### Searching crystals of two elements for a target minimum direct gap

I ask which of 10 crystals of two elements has a minimum direct gap of 1.6 eV, within 0.2 eV, and calculate the minimum direct gap one candidate at a time with r2SCAN in VASP. For the crystal structures, I relied on a prior relaxation performed with PBEsol.

I use the known mean atomic mass of the candidates, given below, to guide the search.

```json
[
  {"candidate": "BaCl2 (Pnma)", "mean atomic mass (u)": 69.4},
  {"candidate": "MnF2 (rutile)", "mean atomic mass (u)": 31.0},
  {"candidate": "HfO2 (rutile)", "mean atomic mass (u)": 70.2},
  {"candidate": "Ba2Sn (Pnma)", "mean atomic mass (u)": 131.1},
  {"candidate": "SrO (rock salt)", "mean atomic mass (u)": 51.8},
  {"candidate": "GeO2 (Ima2)", "mean atomic mass (u)": 34.9},
  {"candidate": "CdS (wurtzite)", "mean atomic mass (u)": 72.2},
  {"candidate": "MgO (R-3m)", "mean atomic mass (u)": 20.2},
  {"candidate": "SnSe2 (Fd-3m)", "mean atomic mass (u)": 92.2},
  {"candidate": "CuCl (wurtzite)", "mean atomic mass (u)": 49.5}
]
```

Earlier results for crystals of two elements show that those with a higher mean atomic mass mostly have a smaller minimum direct gap. I use this trend to guide the choice of the next candidate.

1. I start with SrO, whose minimum direct gap comes out as 3.8 eV.
2. Since the value is too high, the next candidate should have a higher mean atomic mass. I take SnSe2 (92.2 u), which yields 0.7 eV.
3. A linear estimate from the last two points gives a mean atomic mass of about 80.5 u. I therefore calculate CdS, with 72.2 u the closest remaining, and get 1.7 eV.

This crystal matches the target of 1.6 eV within the tolerance, so it is the one I was looking for. The search took three runs.